The task is to find the strain along [1-100] under uniaxial stress at which HfSeS (P3m1) has a mean nearest-neighbour distance of 2.5731 Å. A result within 0.0006 Å counts. We use PBE+D3(BJ) in VASP 6.6.1. Keep in mind that we cannot pick any setting we like. Runs exist for -1.5, -0.75, 0, +0.75 and +1.5 % and nothing else.

First try: 0 %. This gives 2.5788 Å. So far the value is too high. Since stretching a crystal usually moves its atoms apart, the search moves to −1.5 %. That run gives 2.5671 Å. Draw a straight line through the last two runs. It reaches the target at about −0.73 %. The nearest available setting is −0.75 %. It gives 2.5729 Å. This is within the tolerance, and the search ends. In total we made three runs.